Of 10 crystals of three elements, which reaches a band gap of 6.023 eV (tolerance 0.200 eV)? Each candidate is calculated in turn with PW91 in GPAW. The structures used here were first relaxed with PBEsol. Known in advance for all candidates: the mean atomic mass.

```
candidate                  mean atomic mass (u)
Al2CoCu (P4/mmm)                          44.11
In2Si2O7 (C2/m)                           36.16
ZrSiO4 (C2)                               30.55
NaMgF3 (cubic perovskite)                 20.86
TiMoN (P2_1/c)                            52.61
AlInO3 (R-3c)                             37.96
FeHO2 (C2/c)                              22.21
Ni7PdSi8 (Cm)                             46.37
Mo6SbTe8 (R-3)                           114.55
Ir3RuSi8 (Cmmm)                           75.20
```

Among crystals of three elements, those with a higher mean atomic mass have mostly had a smaller band gap in earlier results. The choice follows this trend.

Run 1: Ni7PdSi8. Result 0.000 eV. Being below the target, this result points to a crystal with a lower mean atomic mass. NaMgF3, whose mean atomic mass is 20.86 u, gives 6.112 eV. This crystal is the one sought. Search complete.